### The lattice parameter c of PtSnS4 (P2/m) as a function of pressure

For PtSnS4 (P2/m), we search for the pressure that gives a lattice parameter c of 6.2460 Å within 0.0020 Å. The runs use PET-OMat-S+D3(BJ) in UPET. Calculations are available only at 0, 1, 2 and 4 GPa.

At 0 GPa, the result is 6.2580 Å. Because pressure usually shortens the lattice parameters, a result that is too high points to 1 GPa. That setting gives 6.2459 Å. It matches the target of 6.2460 Å within the tolerance. No further runs are needed. Interpolated, the setting for exactly 6.2460 Å is about 0.99 GPa.